This section finds the pressure that gives Au2S (Pn-3m) a minimum direct gap of 1.91 eV. The tolerance is 0.01 eV. LDA calculations in Elk are used. Structures were taken from an earlier relaxation with PBEsol. Only the settings 0, 1.5, 3 and 6 GPa can be used.

The search begins at 3 GPa, which gives 1.84 eV. The result falls short of the target. With one point the direction is unknown, so we try 0 GPa, which gives 2.00 eV. Drawing a straight line through the last two results gives about 1.7 GPa. At 1.5 GPa, the nearest setting, the result is 1.92 eV. This is within the tolerance, so the search ends.